# Screening bromine-doped crystals by substitution energy

Target: a substitution energy of −0.44 eV, tolerance 0.06 eV, among 14 bromine-doped crystals. The calculations use PET-MAD-S 1.6+D3(BJ) in UPET and treat one candidate at a time.

The table lists the distance to the site's neighbours of every candidate, taken from earlier calculations.

```
candidate  crystal structure                                                                defect  mean distance to neighbours (Å)
WMoS4                  P-3m1                                            Br-doped, cell of 48 atoms                            2.593
HfSe2              CdI2 type    Br-doped, −3% biaxial strain in the (0001) plane, cell of 27 atoms                            2.766
Mo2TeSe3                P3m1    Br-doped, −3% biaxial strain in the (0001) plane, cell of 24 atoms                            2.578
SiS2               CdI2 type                                            Br-doped, cell of 54 atoms                            2.629
W3MoTe8                 Pmm2                                            Br-doped, cell of 24 atoms                            2.573
WMo3S8                  Pmm2                                            Br-doped, cell of 24 atoms                            2.594
SnS2               CdI2 type  Br-doped, +1.6% biaxial strain in the (0001) plane, cell of 27 atoms                            2.863
TiS2               CdI2 type                                            Br-doped, cell of 27 atoms                            2.677
Sb2Te2Se                 P-1                                            Br-doped, cell of 30 atoms                            3.183
MoSeS                    R3m    Br-doped, −3% biaxial strain in the (0001) plane, cell of 36 atoms                            2.569
Ga2SeS                  P3m1                                            Br-doped, cell of 32 atoms                            2.615
GaTlTeSe                 R3m                                            Br-doped, cell of 28 atoms                            2.703
W4TeSe6S                P3m1                                            Br-doped, cell of 48 atoms                            2.563
ZrSeS                   C2/m                                            Br-doped, cell of 36 atoms                            2.840
```

Among bromine-doped crystals, earlier results show that a larger distance to the site's neighbours mostly goes with a lower substitution energy. This guides the choice.

The search begins with Br-doped WMoS4, whose substitution energy is 1.10 eV.

That is too high, so the next candidate has a larger distance to the site's neighbours: Br-doped SnS2, at 2.863 Å. It gives −0.63 eV.

The last two results, joined by a straight line, call for a distance to the site's neighbours near 2.833 Å. Among the candidates left, Br-doped ZrSeS at 2.840 Å comes nearest and gives −0.41 eV.

The value falls within the tolerance, which makes this the crystal the search looks for.